### Finding the strain along [110] under uniaxial stress that gives PbTiO3 (P4mm) the wanted volume per atom

Task: find the strain along [110] under uniaxial stress at which the volume per atom of PbTiO3 (P4mm) reaches 12.548 Å³, within 0.005 Å³. Each trial is a PBEsol calculation in VASP. Runs can only be set up at the following settings: -1.6, -0.8, 0, +0.8 and +1.6 %.

A first calculation at 0 % yields 12.586 Å³. Next, to find out which way to move from a value that is too high, we run at +1.6 %: 12.534 Å³. A straight line through the last two runs reaches the target at about +1.17 %. The nearest available setting is +0.8 %, which gives 12.547 Å³. Since this is within the tolerance, no further runs are needed. In total the search took three runs.

All the runs from this section are collected in the following table, in the order they were carried out.

```json
[
  {"strain (%)": 0, "volume per atom (Å³)": 12.586},
  {"strain (%)": 1.6, "volume per atom (Å³)": 12.534},
  {"strain (%)": 0.8, "volume per atom (Å³)": 12.547}
]
```